The maximum atomic spin moment is to be calculated, candidate by candidate, for 12 crystals that contain palladium until one matches 0.8 μB within 0.1 μB. All runs use PBE in GPAW 26.7.0. Previous calculations provide the following values of density of states near the Fermi level for the candidates:

| candidate | DOS within 0.2 eV of the Fermi level (states/eV per atom) |
|---|---|
| CoNiPd2 (Cmmm) | 1.4 |
| Ni3Pd2 (Immm) | 1.6 |
| NiAu2Pd2Pt3 (Fmm2) | 1.3 |
| FePd (R-3m) | 0.9 |
| CoCuPd (P3m1) | 1.0 |
| Fe3Pd (Cmmm) | 0.8 |
| FePdB2 (Amm2) | 0.4 |
| FeCoPd2 (I-4m2) | 1.1 |
| Co3NiPdPt (Pmm2) | 1.2 |
| PdRuGe (P4/nmm) | 1.2 |
| MnFe2Pd3 (P2/m) | 0.6 |
| Mn3CoNiPd (P4mm) | 0.5 |

Prior data on crystals that contain palladium link a higher density of states near the Fermi level with a smaller maximum atomic spin moment in most cases. This relation directs the search.

The search begins with FePdB2. Its calculated maximum atomic spin moment is 1.5 μB.

To lower the result, the search moves to a higher density of states near the Fermi level with MnFe2Pd3 (0.6 states/eV per atom), which gives 3.7 μB.

Against expectation, the value for MnFe2Pd3 moved away from the target, showing that density of states near the Fermi level is not all that counts. To lower the result, the search moves to a higher density of states near the Fermi level with Ni3Pd2 (1.6 states/eV per atom), which gives 0.8 μB.

This crystal meets the target of 0.8 μB within the tolerance, so the search stops here.